Density of Sr2ZrNbO6 (P4/mmm) as a function of pressure

Calculations in VASP with PBEsol are used here. They should find the pressure at which Sr2ZrNbO6 (P4/mmm) reaches a density of 5.68 g/cm³, within 0.02 g/cm³. Each run must use one of the listed settings. These are 0, 3, 6 and 12 GPa.

First try: 12 GPa. This gives 5.93 g/cm³. We know that pressure raises the density. The current value is too high. This points to 6 GPa as the next setting. The result is 5.76 g/cm³. Draw a straight line through the last two results. It hits the target at about 3.2 GPa. We run the nearest setting, 3 GPa, and get 5.67 g/cm³. Close enough. The target of 5.68 g/cm³ is reached, and the search ends after three runs.